Which of 10 crystals of space group Cc has a formation energy of -1.56 eV/atom, within 0.06 eV/atom? We calculate the formation energy for one candidate at a time, with MACE-MPA-0 in MACE.

Earlier calculations have already provided the mean nearest-neighbour distance of every candidate:

```
candidate  mean nearest-neighbour distance (Å)
PdPtSi2                                  2.443
SiGeO4                                   1.652
Ca2MgS3                                  2.565
GeO2                                     1.760
HfGeN2O                                  1.848
AlGaSe3                                  2.394
Si2Ge3Sn                                 2.449
ScAlInN3                                 1.979
Ga3As2P                                  2.415
HfSiN2O                                  1.732
```

Earlier results show that for crystals of space group Cc the mean nearest-neighbour distance and the formation energy mostly rise together: a larger mean nearest-neighbour distance, a higher formation energy. The choice follows this rule.

ScAlInN3 comes first and gives -0.99 eV/atom.

The result is above the target, so the next candidate has a smaller mean nearest-neighbour distance. HfSiN2O, at 1.732 Å, gives -1.89 eV/atom.

A linear estimate from the last two results places the target near a mean nearest-neighbour distance of 1.823 Å. The closest remaining candidate is HfGeN2O, at 1.848 Å, which gives -1.31 eV/atom.

The last two results, joined by a straight line, point to a mean nearest-neighbour distance near 1.798 Å. Among those left, GeO2 at 1.760 Å is closest, and it gives -1.79 eV/atom.

The search has ended without a match. The results so far and the search rule put the wanted mean nearest-neighbour distance between 1.760 Å and 1.848 Å, but no untried candidate falls in that range. The closest result came from GeO2, with -1.79 eV/atom.